Mean nearest-neighbour distance of ZnSe (wurtzite) as a function of thickness of a film with (10-10) faces

Calculations in the chgnet package with CHGNet 0.3.0 are used here. They should find the thickness of a film with (10-10) faces at which ZnSe (wurtzite) reaches a mean nearest-neighbour distance of 2.4085 Å, within 0.0020 Å. For this search, the available settings are 3.5, 7, 10.5 and 14 Å. Values in between cannot be calculated.

At 3.5 Å, the first run gives 2.3987 Å.

The first run used the setting at one end of the range. Its result was too low. Only settings on one side remain, so 7 Å comes next. It gives 2.4090 Å. Close enough. The target of 2.4085 Å is reached, and the search ends after two runs.